Goal: find the pressure that brings the linear thermal expansion coefficient at 300 K of ScAs (rock salt) to 5.99 ×10⁻⁶/K within 0.20 ×10⁻⁶/K, using PBEsol calculations in VASP 6.6.1. Runs are available only at 0, 5, 10 and 15 GPa.

My first setting was 0 GPa, which gives 10.37 ×10⁻⁶/K.
The first run was at the end of the setting range, and its value was too high. With only one direction left, I moved to 5 GPa, which gave 8.35 ×10⁻⁶/K.
The straight line through the last two results meets the target at about 10.8 GPa. At 10 GPa, the closest setting, the result is 7.03 ×10⁻⁶/K.
A straight line through the last two runs reaches the target at about 13.9 GPa. The nearest available setting is 15 GPa, which gives 6.12 ×10⁻⁶/K.
The result is within tolerance of the target, so no further runs are needed. Total: four runs.